At what share of In replaced by Al would the lattice parameter c of In4SbAsP2 (Pmm2) reach 6.03 Å, within 0.02 Å? Calculations with PBEsol in CP2K 2026.2 were used to find out. Only a fixed set of settings was available for the simulations: 0, 25, 50, 75 and 100 %.

At 50 %, the starting point, the result was 5.92 Å. That was too low, and a single run could not show which way to go, so a second run followed at 100 %. It gave 5.72 Å. Fitting a straight line to the last two runs gave an estimate of about 22 %. The closest available setting was 25 %, and it yielded 6.04 Å. This matched 6.03 Å closely enough, and the search was complete.